Setting the Fermi velocity of Ta (bcc) by variation of pressure

For Ta (bcc), the pressure is sought at which the Fermi velocity equals 6.297 ×10⁵ m/s to within 0.020 ×10⁵ m/s. The Fermi velocity is calculated with PBEsol+SOC using FLEUR. All calculations start from geometries relaxed with PBEsol. Only the settings 0, 4, 8 and 12 GPa were available for the calculations.

A first calculation was made at 0 GPa. It gave 5.974 ×10⁵ m/s.

Since the first run already sat at the end of the range and fell short of the target, the only settings left to test are on the opposite side. Setting 8 GPa was taken next and gave 6.226 ×10⁵ m/s.

A linear estimate from the last two results places the target near 10.3 GPa. The run at 12 GPa, the closest setting available, gave 6.341 ×10⁵ m/s.

The target of 6.297 ×10⁵ m/s is bracketed by the results for 8 GPa and 12 GPa, which are neighbours among the available settings. Both miss the tolerance, so no setting is accepted. The result for 12 GPa is the closest, at 6.341 ×10⁵ m/s. By linear interpolation the target would be reached at about 10.5 GPa.

For reference, all runs are collected in the following table in chronological order.

```
pressure (GPa)  mean Fermi velocity (×10⁵ m/s)
0                                        5.974
8                                        6.226
12                                       6.341
```